# Identification of a crystal with a given band gap from among crystals that contain strontium

Among 9 crystals that contain strontium, one is sought whose band gap equals 1.1 eV within 0.1 eV. The candidates are calculated one after the other with revTPSS in VASP 6.6.1.

The table below lists the formation energy of each candidate, as obtained in earlier calculations.

| candidate | formation energy (eV/atom) |
|---|---|
| Sr2ScNbO6 (I4/m) | -3.0950 |
| Sr2ZrTiO6 (P4/mmm) | -3.2278 |
| Sr3PbO (Pm-3m) | -1.5012 |
| SrO (rock salt) | -2.7715 |
| SrCuAuGe2 (I-4m2) | -0.4452 |
| Sr2ZnTeO6 (Fm-3m) | -2.0598 |
| Sr2NbAlO6 (Fm-3m) | -2.9942 |
| BaSrZnTeO6 (F-43m) | -2.0414 |
| SrCuPdGe2 (I-4m2) | -0.5467 |

The choice is guided by earlier results for crystals that contain strontium: where the formation energy is higher, the band gap mostly takes a smaller value.

For SrCuPdGe2, the first candidate, the calculation gives 0.0 eV.

Since the value is too low, a candidate with a lower formation energy is chosen, namely Sr3PbO (-1.5012 eV/atom). The calculation gives 0.0 eV.

To raise the result, the search moves to a lower formation energy: Sr2ZnTeO6, with -2.0598 eV/atom, gives 1.4 eV.

A straight line through the last two results puts the target at a formation energy of about -1.9401 eV/atom. Of the crystals left, BaSrZnTeO6 comes nearest, with -2.0414 eV/atom. It gives 1.1 eV.

As this agrees with the target value of 1.1 eV within the tolerance, this crystal is the one sought.